Finding the strain along [001] under uniaxial stress that gives TaAlO4 (Cmc2_1) a wanted uniaxial stress

Using PET-OMat-S in UPET 0.3.1, the uniaxial stress of TaAlO4 (Cmc2_1) is calculated at several values of the strain along [001] under uniaxial stress until it comes to 2.96 GPa, within 0.30 GPa. Possible runs are restricted to the settings -3, -1.5, +1.5 and +3 %.

At -1.5 % the result is -1.64 GPa.

So far the result is too low. From physics we know that more stretching needs more tensile stress. Following that, the next run is at +3 %, which gives 3.12 GPa.

The result falls within the tolerance. No further runs are needed.

If the runs are interpolated, the value 2.96 GPa is reached at roughly +2.85 %.